At which strain along [11-20] under uniaxial stress does Ge2As2Te5 (P-3m1) have a volume per atom of 27.465 Å³? We accept a deviation of 0.020 Å³. The calculations use rev-vdW-DF2 in VASP. Only the settings -1.5, -0.75, 0, +0.75 and +1.5 % can be used for the runs.

The search starts at 0 %, with a result of 27.628 Å³.

So far the result is too high. We use a known fact here: stretching a crystal usually gives it more volume. This points to −1.5 %, which gives 27.477 Å³. The run at −1.5 % gives 27.477 Å³. This is within the tolerance, so the search ends after two runs.